Search over biaxial strain in the (100) plane for a target maximum atomic spin moment in Co2CuRu (Cm)

We search for the biaxial strain in the (100) plane at which the maximum atomic spin moment of Co2CuRu (Cm) reaches 1.727 μB within 0.005 μB, computing each run with PBE in Quantum ESPRESSO. We restrict the calculations to the settings -3, -1.5, 0, +1.5 and +3 %, since the setup admits no others.

Starting at +3 %, we find 1.831 μB. An extreme setting opens the search, and its result exceeds the target. The remaining candidates therefore all lie on one side. The protocol now runs 0 % and records 1.781 μB.

A linear estimate from the last two runs places the target near -3.2 %. We run at -3 %, the closest setting available, and obtain 1.726 μB. This lies within the tolerance, and the search ends after three runs.